The aim was a lattice parameter a of 3.82 Å for ZnBeTe2 (R3m), within 0.02 Å, by varying the share of Te replaced by Se. Calculations used HSE06 in the unnamed plane-wave code. Only 0, 33.3, 50, 83.3 and 100 % are available as settings for the runs.

At 50 %, the result is 4.00 Å. This is too high. To find the direction, we made a second run at 83.3 %, which gives 3.89 Å. We went further in the same direction, to 100 %. This gives 3.83 Å. This lies within the tolerance, which ends the search after three runs.